## Matching a target effective hole mass within a set of crystals that contain antimony

The target is an effective hole mass of 0.659 mₑ ± 0.040 mₑ. Among 10 crystals that contain antimony, candidates are calculated one by one using r2SCAN (VASP). The calculations used structures relaxed at the PBEsol level. From earlier calculations, the candidates have the following band gaps:

\begin{tabular}{lrr}
\hline
candidate & structure & band gap (eV) \\
\hline
AlIn4Sb5 & R3m & 0.4 \\
Al2GaSb2As & Cm & 1.1 \\
B3Sb2As & Imm2 & 0.8 \\
Ga5SbAs4 & I-4m2 & 0.6 \\
PbSbAsO6 & P-31c & 2.5 \\
Fe2SbAsS2 & P2\_1 & 0.8 \\
Al2SbAs & P-4m2 & 1.1 \\
Ba2BiSbCl2O4 & Amm2 & 3.5 \\
ScSbSe3 & R3m & 0.9 \\
Al4GaSb5 & Cm & 1.3 \\
\hline
\end{tabular}

Candidates are ordered using a trend found earlier for crystals that contain antimony, in which a larger band gap mostly goes with a larger effective hole mass. The search starts with AlIn4Sb5: 0.068 mₑ. The value falls short of the target. Al2SbAs, whose band gap is larger at 1.1 eV, is calculated next. It gives 0.222 mₑ. The result is too low. Next is a crystal with a larger band gap: Al4GaSb5, with 1.3 eV. It gives 0.177 mₑ. The rule of thumb fails for Al4GaSb5, showing that band gap is an incomplete guide. Further candidates are evaluated. Since the result lies below the target, PbSbAsO6 comes next, with a larger band gap of 2.5 eV. Its value is 0.649 mₑ. With this result, the crystal matching the target of 0.659 mₑ is found.